**Crystals that contain cobalt with a specified Young's modulus**

Among 11 crystals that contain cobalt, a crystal is sought whose Young's modulus is 86 GPa ± 7 GPa. Candidates are calculated one by one with MACE-MPA-0 in MACE. The table lists the volume per atom of each candidate as obtained in earlier calculations.

\begin{tabular}{lrr}
\hline
candidate & structure & volume per atom (Å³) \\
\hline
VCoNiSi6 & I4mm & 13.869 \\
CoAgRu2 & Pmmm & 14.182 \\
CoPdIr2Si8 & Cmmm & 15.080 \\
HfCoB & P-62m & 11.744 \\
TiVCo6N2 & Fm-3m & 10.354 \\
Ta6MnCoC8 & C2/m & 10.305 \\
Ga6CoIr & Pmn2\_1 & 16.805 \\
Al2Co3Au3 & Fmmm & 14.300 \\
Fe3Co4Pt5 & Pmmm & 13.439 \\
TaNb5Co4Cu2 & I4/mmm & 14.528 \\
Co4Ni3Cu & P-4m2 & 11.101 \\
\hline
\end{tabular}

For crystals that contain cobalt, earlier results indicate that the Young's modulus is mostly lower where the volume per atom is larger. The search uses this as a guide.

Co4Ni3Cu is calculated first. Its Young's modulus is 267 GPa. The value is above the target, which calls for a larger volume per atom. CoPdIr2Si8, at 15.080 Å³, gives 83 GPa. This crystal is the one sought, and the search ends after two runs.